RuTe2 (Pa-3): setting the mean nearest-neighbour distance through the choice of biaxial strain in the (001) plane

The question is at which biaxial strain in the (001) plane the mean nearest-neighbour distance of RuTe2 (Pa-3) reaches 2.6766 Å, within 0.0004 Å. I approached it with r2SCAN calculations in the unnamed code. Please keep in mind that only 0, +1, +2 and +3 % can be computed. Intermediate settings are not accessible.

At 0 %, the calculation gives 2.6676 Å. Because stretching a crystal usually moves its atoms apart, and the current value is too low, the appropriate next step is +2 %. The run there gives 2.6740 Å. A straight line through the last two runs reaches the target at about +2.8 %. The nearest available setting is +3 %, which gave 2.6765 Å. This agrees with 2.6766 Å within the tolerance, so no further runs are needed.